## Finding the biaxial strain in the (0001) plane that gives InAlN2 (R3m) the wanted strain normal to the plane

For InAlN2 (R3m), we want the biaxial strain in the (0001) plane at which its strain normal to the plane equals 0.68 % within 0.20 %. Runs with PBEsol in Quantum ESPRESSO settle this. The settings available for the runs were -3, -1.5, +1.5 and +3 %, and no others.

We start at +1.5 %, which gives −0.76 %.

The value so far is too low. Since a crystal that is stretched in a plane usually gets thinner across it, the next setting should lie on the side that corrects this, so we try −3 %, which gives 1.55 %.

From the last two runs, a linear estimate gives about −1.3 %. We take the nearest available setting, −1.5 %, and obtain 0.77 %.

The result is within the tolerance, so the search is complete after three runs in total.